Aim: find the biaxial strain in the (001) plane at which Ba2YCu3O8 (P4/mmm) has a volume per atom of 12.66 Å³, within 0.02 Å³. The runs use SevenNet-l3i5 in SevenNet 0.13.0. Worth bearing in mind that runs are limited to -3, -2, -1 and 0 %.

We begin at 0 %, which gives 12.80 Å³. Because stretching a crystal usually gives it more volume, and the current value is too high, −1 % is the setting to try next. It gives 12.65 Å³.

Inside the tolerance, so no further runs are needed. Two runs in all. For the record, interpolation gives about −0.93 % as the setting for exactly 12.66 Å³.